Using PET-MAD-S 1.6 in UPET 0.3.1, we calculate the substitution energy of one candidate after another from 13 tantalum-doped crystals that contain oxygen until one comes within 0.10 eV of -1.88 eV.

Earlier calculations give the distance to the site's neighbours for every candidate, as set out in the following table.

<table>
<tr><th>candidate</th><th>crystal structure</th><th>defect</th><th>mean distance to neighbours (Å)</th></tr>
<tr><td>K2NbBiO6</td><td>Fm-3m</td><td>Ta-doped, cell of 40 atoms</td><td>1.98</td></tr>
<tr><td>ReO3</td><td>P6_322</td><td>Ta-doped, +1.5% biaxial strain in the (0001) plane, cell of 24 atoms</td><td>1.97</td></tr>
<tr><td>KNbO3</td><td>R3m</td><td>Ta-doped, cell of 35 atoms</td><td>1.90</td></tr>
<tr><td>Ti3WO8</td><td>Cmmm</td><td>Ta-doped, cell of 24 atoms</td><td>1.99</td></tr>
<tr><td>WO3</td><td>Im-3</td><td>Ta-doped, cell of 32 atoms</td><td>1.95</td></tr>
<tr><td>RuWO5</td><td>Pmma</td><td>Ta-doped, cell of 28 atoms</td><td>1.96</td></tr>
<tr><td>WMoO6</td><td>P4mm</td><td>Ta-doped, cell of 32 atoms</td><td>1.92</td></tr>
<tr><td>ReWO6</td><td>Fm-3m</td><td>Ta-doped, cell of 32 atoms</td><td>1.94</td></tr>
<tr><td>OsO2</td><td>P4_2/mnm</td><td>Ta-doped, cell of 24 atoms</td><td>2.00</td></tr>
<tr><td>ReMoO6</td><td>P4mm</td><td>Ta-doped, cell of 32 atoms</td><td>1.97</td></tr>
<tr><td>W3MoO12</td><td>P4</td><td>Ta-doped, cell of 32 atoms</td><td>1.93</td></tr>
<tr><td>ScVO4</td><td>I4_1/amd</td><td>Ta-doped, cell of 36 atoms</td><td>1.83</td></tr>
<tr><td>ZnCdSn2O6</td><td>R3</td><td>Ta-doped, cell of 40 atoms</td><td>2.01</td></tr>
</table>

Within tantalum-doped crystals that contain oxygen, earlier calculations suggest that a larger distance to the site's neighbours usually comes with a lower substitution energy. That tendency guides which candidate is tried next. Starting with Ta-doped ReMoO6, we obtain a substitution energy of -2.84 eV. That is too low, so the next candidate is a crystal with a smaller distance to the site's neighbours: Ta-doped ReWO6, whose distance to the site's neighbours is 1.94 Å. It gives -1.83 eV. This crystal meets the requirement, and the search is complete.